# Tuning the lattice parameter a of MgSe (rock salt) by share of Mg replaced by Ca

For MgSe (rock salt), we seek the share of Mg replaced by Ca at which the lattice parameter a equals 5.6170 Å within 0.0200 Å, using PBEsol calculations in VASP. For reference, the available settings are 0, 25, 50, 75 and 100 %, and no others.

Starting at 100 %, the calculation gives 5.8760 Å.

A value above the target at the outermost setting leaves settings on one side only. The next, 75 %, yields 5.7877 Å.

A linear estimate from the last two runs puts the target near 27 %. The closest setting that can be used is 25 %, and it gives 5.5767 Å.

With the target bracketed by 25 % and 75 %, the next setting is 50 %. It yields 5.6891 Å.

Neither 25 % nor 50 % gives a result within the tolerance, although the target of 5.6170 Å lies between them and they are neighbours. The closer of the two is 25 %, at 5.5767 Å. Linear interpolation puts the target at about 34 %.